## Search over biaxial strain in the (001) plane for a target density of NiAuSn8 (C222)

This section finds the biaxial strain in the (001) plane giving NiAuSn8 (C222) a density of 8.414 g/cm³, within 0.020 g/cm³, using r2SCAN calculations in VASP 6.6.1. Runs exist for -3, -2, -1 and 0 % only. Other settings are not covered.

The search starts at 0 %, which gives 8.301 g/cm³. -2 % is chosen next. The value so far is too low, and stretching a crystal usually lowers its density. The run with -2 % gives 8.553 g/cm³. From the last two points, a straight line predicts the target at about -0.9 %. Running at -1 %, the nearest available value, gives 8.426 g/cm³. The result matches 8.414 g/cm³ within the tolerance. The search ends after three runs.